Among 10 crystals that contain calcium, we seek one with a formation energy of -1.449 eV/atom to within 0.100 eV/atom, calculating the formation energy with PBEsol in SIESTA 5.4.2 for one candidate at a time.

The candidates are listed below together with their mean nearest-neighbour distance, as obtained in earlier calculations.

```
candidate          mean nearest-neighbour distance (Å)
CaRuSO2 (P4/mmm)                                  2.19
CaSiAs2 (I-42d)                                   2.50
CaCu2P2 (I4/mmm)                                  2.47
KCaHfNbO6 (F-43m)                                 2.16
SrCaCr2O5 (Pmmm)                                  2.03
CaZnCd2O4 (Amm2)                                  2.08
CaAu3 (I4/mmm)                                    2.99
CaCl2 (fluorite)                                  2.88
Ca2N (R-3m)                                       2.40
Ca3PbF8 (Cmmm)                                    2.37
```

In the case of crystals that contain calcium, earlier work shows that a larger mean nearest-neighbour distance is largely associated with a higher formation energy, and the search is steered accordingly.

The first candidate, CaCu2P2, gives a formation energy of -0.629 eV/atom. Since the result lies above the target, the next candidate should have a smaller mean nearest-neighbour distance. The choice is CaRuSO2 (2.19 Å), giving -1.457 eV/atom. This crystal therefore meets the criterion of -1.449 eV/atom, and the search concludes after two runs.